This search looked for a crystal among 10 crystals that contain palladium whose elastic constant C13 was 107.9 GPa to within 2.0 GPa. Each candidate was calculated separately with MACE-MPA-0 in MACE. Earlier calculations had already given formation energy for every candidate. These values are listed below.

| candidate | formation energy (eV/atom) |
|---|---|
| Ti4Pd3Ir (P4/mmm) | -0.5936 |
| Co4Ni5Pd (P4/m) | 0.0989 |
| Ni3Pd (P-6m2) | 0.0904 |
| SrPd4O8 (R-3m) | -0.9294 |
| MnFe2Pd9 (P4/mmm) | -0.1517 |
| CoPd2IrGe2 (P4/nmm) | -0.2766 |
| AuPd3SnBi (P3m1) | -0.3038 |
| AgAuPdBi (R-3m) | -0.0695 |
| Ni2PdSi6 (I4/mmm) | -0.2877 |
| PdPtTe2 (P-3m1) | -0.3244 |

Earlier results for crystals that contain palladium showed that those with a higher formation energy mostly had a higher elastic constant C13. This guided the choice of candidates.

Starting with AgAuPdBi, the result was 70.7 GPa. Since the last result fell short of the target, Co4Ni5Pd was tried next, as its formation energy of 0.0989 eV/atom was higher. It gave 165.2 GPa. A straight line through the last two results put the target at a formation energy of about -0.0032 eV/atom. Of the remaining candidates, Ni3Pd came nearest, with 0.0904 eV/atom, and it gave 118.8 GPa. Outcome of the search: no match. Following the results and the rule used to choose candidates, the formation energy of the wanted crystal was expected to lie between -0.0695 eV/atom and 0.0904 eV/atom. No untried candidate was in that window. The closest value, 118.8 GPa, came from Ni3Pd.